**Selection by elastic constant C11 among crystals that contain germanium**

The aim is to find which of 16 crystals that contain germanium has an elastic constant C11 of 156.83 GPa, within 4.00 GPa. The elastic constant C11 is calculated for one candidate at a time with rVV10 in the unnamed code.

Values of volume per atom from earlier calculations are available for all candidates and are given below.

```
candidate            volume per atom (Å³)
GeCl2 (CdI2 type)                   25.89
Sc3GeSbSe7 (P3m1)                   25.40
CdGe2Cl6 (P-3m1)                    25.75
Ge3SnI8 (R-3m)                      38.04
MnGeTe3 (R-3)                       28.48
Ga2GeBi2Te7 (P-3m1)                 31.67
GeSnSe2S2 (P3m1)                    23.65
ZnGe2SnO5 (P3m1)                    15.07
GeBi2Te4 (R-3m)                     33.92
ScGeSnSbTe5 (P3m1)                  31.75
GeS2 (P4_2/nmc)                     22.74
InGe2BiS5 (P3m1)                    23.48
Ge4Te3Se (R-3m)                     28.98
GeBi2Sb2Te7 (P-3m1)                 33.96
Cr2SiGeS6 (R3)                      19.59
GeSn3I8 (R-3m)                      40.48
```

For crystals that contain germanium, a larger volume per atom has in earlier results usually been accompanied by a lower elastic constant C11. The next candidate was selected accordingly.

Starting with Sc3GeSbSe7, the calculated value is 88.69 GPa. This result is too low, so a crystal with a smaller volume per atom is taken next: ZnGe2SnO5, with 15.07 Å³. It gives 158.75 GPa. Its value lies within the tolerance, and it is thus the crystal sought.